Tuning the lattice parameter b of NiPt3Si3Ge (Pm) by pressure

To see at which pressure NiPt3Si3Ge (Pm) attains a lattice parameter b of 3.553 Å, within 0.002 Å, we run a sequence of calculations with PBEsol in the unnamed code. We should keep in mind that runs can only be made at the following settings: 0, 2.5, 5 and 7.5 GPa.

At 0 GPa, the starting point, the result is 3.567 Å. The value so far is too high. Since pressure usually shortens the lattice parameters, the next setting should lie on the side this indicates, and so we take 2.5 GPa, which gives 3.552 Å. That lies within the tolerance of the target, so the search ends here. An interpolation between the runs places exactly 3.553 Å at roughly 2.33 GPa.